The aim is to find the share of As replaced by P at which Ga3CuAs2Te2 (P-4m2) has a density of 5.196 g/cm³, to within 0.020 g/cm³. Calculations were performed with r2SCAN using VASP. The search is restricted to the computed settings, namely 0, 25, 50, 75 and 100 %.

Starting at 25 %, the value obtained is 5.532 g/cm³. The result lies above the target. To establish the direction, a second calculation is performed at 50 %, which yields 5.420 g/cm³. From the last two points, a linear estimate puts the target at roughly 100 %. The nearest setting is 100 %, where the result is 5.198 g/cm³. With this result the target of 5.196 g/cm³ is met within the tolerance, and the search ends.